Finding a crystal with a given degree of spin polarisation near the Fermi level among crystals that contain platinum

This study searches among 12 crystals that contain platinum for one with a degree of spin polarisation near the Fermi level of 44.61 %, to within 1.00 %, calculating candidates one by one with r2SCAN+rVV10 in the unnamed plane-wave code. Previous calculations supply the volume per atom of all candidates, as shown in the table below.

```
candidate	volume per atom (Å³)
Co3Pt (Cu3Au type)	12.051
Fe4Co3Pt (Im-3m)	12.120
Fe3Pt (Cu3Au type)	12.981
Ni3Pt (Cu3Au type)	11.753
NiPt (P4/mmm)	12.962
MnFe3Ni2Pt2 (Pmmm)	12.832
MnCo5Pt2 (I4/mmm)	12.457
Fe2PdPt5 (I4/mmm)	14.482
Fe2NiPt5 (I4/mmm)	14.024
Fe2CoPt (Immm)	12.559
MnFe3Co2Pt2 (Pmmm)	12.933
MnFe3Pd2Pt2 (Pmmm)	13.990
```

The search is guided by a trend seen in earlier results for crystals that contain platinum, where a larger volume per atom mostly comes with a lower degree of spin polarisation near the Fermi level.

Starting with Fe3Pt, we obtain 78.34 %.

Since the last result is too high, Fe2PdPt5 is chosen next for its larger volume per atom of 14.482 Å³. The calculation gives 29.97 %.

A straight line through the last two results puts the target at a volume per atom of about 14.028 Å³. Of the candidates left, Fe2NiPt5 (14.024 Å³) comes nearest, and it gave 38.59 %.

A straight line through the last two results puts the target at a volume per atom of about 13.704 Å³. Of the crystals left, MnFe3Pd2Pt2 comes nearest (13.990 Å³), and it gives 44.27 %.

The result falls within the tolerance, so this crystal is the one sought, found after four runs.